**Defect formation energy of oxygen vacancies: selection of a candidate**

The aim is to find which of 8 oxygen vacancies has a defect formation energy of 3.8 eV, within 0.1 eV. The defect formation energy is calculated for one candidate at a time with PBE in VASP. For each candidate, the maximum shift of a host atom is already known from earlier calculations and is shown in the table.

```
candidate  crystal structure                                                                                defect  max. shift of a host atom (Å)
Ga2CO                   P3m1                                                           O vacancy, cell of 35 atoms                           0.12
Mg2Zn3O5                 R3m                                             O vacancy (site 2 of 5), cell of 29 atoms                           0.28
Hf3WO8                  Amm2                                             O vacancy (site 4 of 6), cell of 23 atoms                           0.42
HfSn3O8                 P2/m                                             O vacancy (site 2 of 4), cell of 23 atoms                           0.19
ZrTiO4                Pmc2_1                                            O vacancy (next to 2 Ti), cell of 23 atoms                           0.15
HfSi2SnO8               Cmm2                                             O vacancy (site 4 of 4), cell of 23 atoms                           0.40
Cd3SiO5               P4/nmm                                             O vacancy (1-fold site), cell of 35 atoms                           0.49
Mg2ZnO3                P-3m1  O vacancy (next to 6 Mg), +1.2% biaxial strain in the (0001) plane, cell of 23 atoms                           0.01
```

For oxygen vacancies, earlier results indicate that the defect formation energy is mostly lower when the maximum shift of a host atom is larger. This rule guided the next choice.

Starting with the O vacancy in HfSi2SnO8, the calculated defect formation energy is 5.5 eV. Too high a value calls for a larger maximum shift of a host atom. The next candidate, the O vacancy in Cd3SiO5 with 0.49 Å, gives 2.4 eV. From the last two results, a linear estimate gives roughly 0.45 Å for the maximum shift of a host atom. The candidate left that comes nearest is the O vacancy in Hf3WO8 (0.42 Å). It gives 4.5 eV. Based on the results and the rule used to guide the search, the crystal sought should have a maximum shift of a host atom between 0.42 Å and 0.49 Å. None of the remaining candidates falls within these limits, so the search was stopped. The nearest value came from the O vacancy in Hf3WO8 (4.5 eV).